The goal is the pressure that brings the lattice parameter c of B2AsN (P-4m2) to 4.2345 Å, within 0.0020 Å. We calculate with B3PW91 in VASP. For this question, the data set offers runs at 0, 2, 4 and 8 GPa and nowhere else.

The search begins at 0 GPa, which gives 4.2777 Å.

So far the result is too high. Because pressure usually shortens the lattice parameters, the next run uses 2 GPa and obtains 4.2661 Å.

Drawing a straight line through the last two results, we expect the target at about 7.4 GPa. The run at 8 GPa, the nearest option, yields 4.2335 Å.

With this result inside the tolerance, the search is complete.